# Finding a suitable formation energy among crystals of three elements

The aim is to find, among 13 crystals of three elements, a crystal with a formation energy of −0.612 eV/atom, allowing 0.100 eV/atom. Calculations with r2SCAN in the unnamed plane-wave code are done for one candidate after another.

Each candidate's mean atomic mass, known beforehand, appears in the table below.

```
candidate	structure	mean atomic mass (u)
TiV2C2	R-3m	34.75
SrTiO3	cubic perovskite	36.70
NbAl5Pt2	I4/mmm	77.25
HfCoF6	Fm-3m	43.93
Y2CN	R-3m	50.96
Mg4VO5	I4/m	22.82
Na7Ag2P3	C2/m	39.13
NaWO3	cubic perovskite	50.97
W6Si2Ge	P-62m	136.87
Ti3Al2W	P4/mmm	63.57
La3ScN	Pm-3m	95.14
LiIn2Rh	Heusler	84.87
TiTaN2	P4/mmm	64.21
```

Among crystals of three elements, a higher mean atomic mass has mostly gone together with a higher formation energy in earlier results, and the search makes use of this.

The search starts with SrTiO3, whose formation energy is found to be −3.459 eV/atom.

As the value is too low, the next candidate should have a higher mean atomic mass. For La3ScN, with 95.14 u, the calculation gives −0.572 eV/atom.

The search thus ends with this crystal, which matches the target of −0.612 eV/atom within the tolerance. In total it took two runs.